Wanted is the pressure at which the mean nearest-neighbour distance of PbSb2O6 (R-3m) comes to 2.056 Å, give or take 0.001 Å. The answer comes from calculations with PET-OMat-S in UPET. The available settings are limited to 0, 1.5, 3 and 4.5 GPa.

A first calculation at 0 GPa yields 2.066 Å.
So far the value is too high. It is known that pressure usually brings the atoms closer together. This points to 3 GPa as the next setting. The result is 2.057 Å.
This lies within the tolerance. The search ends after two runs.